Dependence of the lattice parameter a of MgIn2GeO6 (P-6m2) on pressure

To locate the pressure that brings the lattice parameter a of MgIn2GeO6 (P-6m2) to 3.383 Å (tolerance 0.002 Å), we carried out a series of PET-OMAD-S+D3(BJ) calculations with UPET 0.3.1. Calculations are available only at the following settings: 0, 2, 4, 6 and 8 GPa.

The search started at 0 GPa with a result of 3.424 Å. It is known that pressure usually shortens the lattice parameters. As the value so far was too high, the search moved to 2 GPa, where the result was 3.413 Å. A straight line through the last two runs reaches the target at about 7.5 GPa. The nearest available setting, 8 GPa, gives 3.383 Å. This lies within the tolerance of the target value, and the search therefore stops here.